For Sc2InN3 (P4/mmm), we vary the strain along [001] under uniaxial stress until the maximum zone-centre phonon frequency without LO shift matches 578.5 cm⁻¹ within 3.0 cm⁻¹. All runs use PBEsol in the unnamed plane-wave code. The available settings are limited to 0, +1.5, +3 and +4.5 %.

The first run, at 0 %, gives 621.8 cm⁻¹. Since the first run starts from the edge of the range and gives too high a value, the search can only move one way. The run with +3 % follows and gives 577.8 cm⁻¹.

This satisfies the tolerance, and the search concludes. We interpolate between the calculated points and find that exactly 578.5 cm⁻¹ lies near +2.95 %.